**Ionisation energy of films that contain sodium: locating a target value**

Which of the 12 films that contain sodium has an ionisation energy of 4.0 eV, within 0.2 eV, is found by calculating candidates in turn with LDA in SIESTA.

From earlier calculations, the band gap of every candidate is known. The values are:

| candidate | crystal structure | film | band gap (eV) |
|---|---|---|---|
| Na3Li2Cl5(001) | – | 14 Å, Li at the surface | 4.997 |
| Na2Te(110) | antifluorite | 10.2 Å | 2.260 |
| Na3Bi(0001) | P6_3/mmc | 4.8 Å | 0.279 |
| NaH(110) | rock salt | 11.9 Å | 2.643 |
| Na3Ag2Cl5(001) | – | 14 Å, Ag at the surface | 1.755 |
| Na2AgCl3(001) | – | 8 Å, Na at the surface | 2.188 |
| Na3P(0001) | P6_3/mmc | 8.8 Å | 0.683 |
| NaCl(001) | rock salt | 14.0 Å | 5.234 |
| NaTlF2(11-20) | R-3m | 7.0 Å | 2.842 |
| NaSnP(11-20) | P6_3mc | 5.8 Å | 0.911 |
| NaAlSeS(11-20) | R3m | 12.6 Å | 1.897 |
| NaBiF4(11-20) | R-3m | 8.0 Å | 3.965 |

Within films that contain sodium, earlier results show that candidates with a larger band gap mostly have a higher ionisation energy. The next candidate is chosen accordingly.

First candidate: Na2Te(110), with 4.7 eV. The value is above the target. The next candidate, Na3Ag2Cl5(001), has a smaller band gap of 1.755 eV and yields 6.0 eV. Contrary to the rule of thumb, Na3Ag2Cl5(001) lies further from the target. Hence the band gap does not decide alone, and the search goes on. To lower the result, Na3P(0001) is taken next, with a smaller band gap of 0.683 eV. It gives 2.5 eV. Linear estimate: band gap about 1.142 eV. Nearest remaining candidate: NaSnP(11-20), 0.911 eV. Result: 4.1 eV. The result is within the tolerance, so this is the crystal that was looked for.